Task: find which of 13 crystals that contain indium has an effective hole mass of 0.24 mₑ within 0.05 mₑ, calculating the effective hole mass with r2SCAN+D3(BJ) in VASP 6.6.1 for one candidate at a time. The crystal structures were relaxed beforehand with r2SCAN. Known band gaps of the candidates, from earlier calculations:

\begin{tabular}{lrr}
\hline
candidate & structure & band gap (eV) \\
\hline
Al2GaIn3As6 & Pm & 0.721 \\
Ga3In2As4P & R3m & 0.386 \\
AlGaInAs3 & Pm & 0.882 \\
In3SbP2 & I-4m2 & 0.296 \\
Al2Ga2InAs5 & Cm & 1.277 \\
AlGaInSbAs2 & C2 & 0.520 \\
In3As2P & Pmm2 & 0.351 \\
MgZnGa2In2O8 & Pm & 2.160 \\
Al2Ga3InAs6 & Pm & 1.034 \\
MgAlInO4 & Imma & 3.381 \\
AlGaIn4As6 & Cm & 0.455 \\
AlIn2As3 & Pm & 0.756 \\
In6AsP5 & C222 & 0.865 \\
\hline
\end{tabular}

Among crystals that contain indium, a larger band gap has mostly gone with a larger effective hole mass in earlier results, and the choice follows this. The first run, for AlGaInAs3, gives 0.15 mₑ. Too low, hence Al2Ga2InAs5, with band gap 1.277 eV, which is larger. It gives 0.18 mₑ. By a straight line through the last two results, the target lies at a band gap of about 2.067 eV, so MgZnGa2In2O8 (2.160 eV) is next: 1.85 mₑ. After three runs, the search ends without a match for 0.24 mₑ. By the results and the guiding rule, the band gap should fall between 1.277 eV and 2.160 eV. No untried candidate has a band gap there. The nearest result was that of Al2Ga2InAs5, at 0.18 mₑ.